For SnTe (rock salt), at which pressure does the mean nearest-neighbour distance come to 3.148 Å within 0.006 Å? This is settled by r2SCAN calculations in VASP 6.6.1. Runs can only be done at 0, 1.5, 3 and 6 GPa. Nothing in between is available.

The first run, at 0 GPa, gives 3.185 Å.

Because pressure usually brings the atoms closer together, and the current value is too high, 3 GPa is the setting to try next. It gives 3.122 Å.

Drawing a straight line through the last two points puts the target near 1.8 GPa. We run the nearest available setting, 1.5 GPa, and get 3.152 Å.

That is within the tolerance of the target, so the search stops here after three runs.